The aim is to find which of 11 films that contain germanium has an ionisation energy of 5.19 eV, within 0.10 eV. The ionisation energy is calculated with PBE in SIESTA, one candidate at a time. From earlier calculations, the band gap is known for every candidate. The values are shown below.

```
candidate           crystal structure                     film  band gap (eV)
GeSe2(100)                       Fdd2                    9.8 Å            1.2
GeO2(100)                    P4_12_12                    5.0 Å            3.2
ZrGeO4(100)                      Cmmm                    6.6 Å            1.5
SiGe5(010)                       Imm2         12.1 Å, H-capped            0.8
Si2Ge(010)                       Imma          5.8 Å, H-capped            1.4
Si2GeN4(010)                   P2_1/m                    7.5 Å            0.9
SiGeO4(010)                    P2_1/c                    6.6 Å            2.8
Ge2N2O(110)                      Imm2                    8.8 Å            1.7
SiGe2Sn(11-20)                    R3m          6.3 Å, H-capped            1.3
HfGeTe4(110)                   Cmc2_1                    3.8 Å            1.2
MgZn3CdGeO6(10-10)                  –  10 Å, Ge at the surface            1.5
```

In earlier results for films that contain germanium, those with a larger band gap mostly had a higher ionisation energy. The search relies on this trend when choosing candidates.

The search begins with SiGeO4(010), and the calculation gives 8.36 eV. Since the result is above the target, a crystal with a smaller band gap is chosen next. This is GeSe2(100), whose band gap is 1.2 eV, and its result is 5.25 eV. This crystal meets the target of 5.19 eV within the tolerance, and the search ends after two runs.